This section follows a search for the pressure that gives AlIn2Sb2As (Imm2) a density of 5.473 g/cm³, within 0.020 g/cm³, the density being calculated with PBE+D4 in CP2K. It should be kept in mind that the available settings are restricted to 0, 1.5, 3 and 4.5 GPa, and no calculation can be performed between or beyond them.

We begin at 0 GPa, where the calculation gives 5.182 g/cm³. It is known that pressure raises the density. With the current value too low, this fixes the side on which the search must continue, and the run with 1.5 GPa returned 5.333 g/cm³. On a linear estimate based on the last two runs the target lies at roughly 2.9 GPa. Of the settings available, 3 GPa comes closest, and there the result is 5.469 g/cm³. This meets the target 5.473 g/cm³ within the tolerance, which concludes the search after three runs.